## Density of states near the Fermi level of La2Sn (P6_3/mmc) as a function of share of La replaced by Ca

Using the unnamed code with r2SCAN, we search for the share of La replaced by Ca that brings the density of states near the Fermi level of La2Sn (P6_3/mmc) to 0.997 states/eV per atom within 0.040 states/eV per atom. The accessible settings are restricted to 25, 50, 75 and 100 %.

The first run, at 100 %, gives 0.110 states/eV per atom.

The opening run at an extreme setting came out too low, which leaves settings on one side only. At 75 %, the value is 0.497 states/eV per atom.

From a straight line through the last two points, the target lies near 43 %. The run at 50 %, closest to it, yields 0.657 states/eV per atom.

The last step did not go far enough. The next run, at 25 %, gives 0.987 states/eV per atom.

With this result within tolerance, the search for 0.997 states/eV per atom ends.

Runs are summarized below in the sequence in which they were carried out.

```
share replaced (%)  DOS within 0.4 eV of the Fermi level (states/eV per atom)
100                                                                     0.110
75                                                                      0.497
50                                                                      0.657
25                                                                      0.987
```